At which biaxial strain in the (110) plane does the density of TaIrGe (half-Heusler) reach 13.90 g/cm³, within 0.03 g/cm³? Calculations with PET-MAD-S 1.6 in UPET answer this. Only the settings -2, -1, 0, +1 and +2 % are available for runs.

A first run is made at 0 %. It gives 13.74 g/cm³.

Here the value is too low, and stretching a crystal usually lowers its density. This points to -1 % as the next setting, which yields 13.90 g/cm³. The target, 13.90 g/cm³, is reached within the tolerance, so the search ends.